### Screening of crystals that contain arsenic for a given shear modulus

Among 14 crystals that contain arsenic, we searched for one with a shear modulus of 15 GPa to within 3 GPa. Each candidate was calculated in turn with PET-OMat-S as implemented in UPET. For each candidate, the mean nearest-neighbour distance has been calculated previously. The values are collected below.

| candidate | structure | mean nearest-neighbour distance (Å) |
|---|---|---|
| Al3Ga4InSb6As2 | Pm | 2.611 |
| Ga6As3PN2 | P31m | 2.182 |
| Al2In3SbAs4 | R3m | 2.600 |
| TaNbAs2 | Imm2 | 2.629 |
| Ta2AsP | Imm2 | 2.558 |
| Ba2NaLiAs2 | P-62m | 3.113 |
| Li2Mg2BiAs | Pmm2 | 2.749 |
| Al3GaSb3As | Amm2 | 2.602 |
| Al3Ga3As2N4 | Pmm2 | 2.046 |
| Mg2HgAs2 | P3m1 | 2.752 |
| Ga4InAs5 | R3m | 2.505 |
| Al3SbAsP | C222_1 | 2.471 |
| LiHgAs | half-Heusler | 2.769 |
| AlInB10As12 | Cm | 2.118 |

Earlier results for crystals that contain arsenic show that those with a larger mean nearest-neighbour distance mostly have a lower shear modulus. This trend guides the choice of candidates. Al3GaSb3As was calculated first and gave a shear modulus of 30 GPa. With the result above the target, we turned to Li2Mg2BiAs, whose mean nearest-neighbour distance of 2.749 Å is larger. It yielded 26 GPa. Since the value was above the target, we chose a crystal with a larger mean nearest-neighbour distance. The choice was LiHgAs, at 2.769 Å, which gave 21 GPa. The value was too high. The next candidate, Ba2NaLiAs2, has a larger mean nearest-neighbour distance of 3.113 Å, and it gave 14 GPa. It is therefore the crystal that was looked for. The search required four runs.